# Which pressure gives MgSc2GeO6 (P2_1/c) the wanted lattice parameter b

To find the pressure that gives MgSc2GeO6 (P2_1/c) a lattice parameter b of 5.2500 Å within 0.0030 Å, I ran rigid-ion Morse calculations in LAMMPS. Settings other than 0, 5, 10 and 15 GPa cannot be run.

I started at 0 GPa, which gives 5.3001 Å.
The value so far is too high. Since pressure usually shortens the lattice parameters, the next run was 10 GPa, which gave 5.2647 Å.
From a straight line through the last two points, the target falls at about 14.2 GPa. At 15 GPa, the nearest setting, the result is 5.2483 Å.
That is within the tolerance of the target, so the search ends here.